Using EAM in LAMMPS, we search for the biaxial strain in the (100) plane at which the strain normal to the plane of Fe2Co3Pt (Cmmm) equals -1.275 % within 0.100 %. Only the settings -1.6, -0.8, +0.8 and +1.6 % are available for runs.

Starting at -0.8 % gives 0.643 %. So far the result is too high, and a crystal that is stretched in a plane usually gets thinner across it. The search therefore moves to +1.6 %, giving -1.298 %. This is close enough to the target, and the search ends after two runs.